Calculations with PBEsol, run in VASP 6.6.1, can tell us at which biaxial strain in the (0001) plane the band gap of AlGa5N6 (P3m1) comes to 1.885 eV, within a tolerance of 0.010 eV. It helps to keep in mind that the calculations cover just 0, +0.8, +1.6 and +2.4 %, and nothing beyond these settings.

A first calculation at +0.8 % yields 2.099 eV. The value is above the target, but from one run we cannot yet tell which way the setting should change. A second run at +2.4 % gives 1.891 eV. This result is within the tolerance, which brings the search to an end.